**Pressure required for a specified lattice parameter a in CsLiBrCl (R3m)**

Target: a lattice parameter a of 4.242 Å for CsLiBrCl (R3m), tolerance 0.010 Å. Variable: pressure. Calculations: PBE in VASP 6.6.1. Runs are available only at the following settings: 0, 0.5, 1 and 1.5 GPa.

Starting at 1 GPa, the calculation gives 4.224 Å.

The current value is too low. Since pressure usually shortens the lattice parameters, the next run uses 0 GPa. It gives 4.331 Å.

The target lies between the results at 0 GPa and 1 GPa, so the next run is at 0.5 GPa, between the two. It gives 4.274 Å.

The results for the adjacent settings 0.5 GPa and 1 GPa enclose 4.242 Å, yet each lies outside the tolerance. The closest result belongs to 1 GPa and amounts to 4.224 Å. Joining the two results by a straight line gives an estimate of about 0.82 GPa for the target.